This search covers 9 crystals of three elements. The target minimum direct gap is 3.37 eV, with a tolerance of 0.20 eV. One candidate at a time is calculated with PBE+D3, using SIESTA.

For each candidate, earlier calculations provide the formation energy. The table collects these values.

| candidate | structure | formation energy (eV/atom) |
|---|---|---|
| Cd4TeSe3 | P-43m | -0.4822 |
| NaHO | Pbcm | -1.4658 |
| Zn3Te2Se | Cmc2_1 | -0.3937 |
| BiSbTe3 | P2/m | -0.1863 |
| Cs2GeF6 | Fm-3m | -2.9340 |
| GaIn3P4 | P-43m | -0.2826 |
| MgHgBr4 | P-4m2 | -1.1731 |
| Li4HN | I4_1/a | -0.5523 |
| CaMgF4 | Cmcm | -3.8005 |

We use a rule from earlier results for crystals of three elements. In these crystals, the minimum direct gap mostly falls as the formation energy rises. So a higher formation energy points to a smaller minimum direct gap. First, CaMgF4 is calculated. Its minimum direct gap is 5.83 eV. The result is too high. The search moves to a higher formation energy. The next candidate is NaHO, at -1.4658 eV/atom. It yields 3.49 eV. NaHO gives 3.49 eV, which is close enough to 3.37 eV. The search took two runs.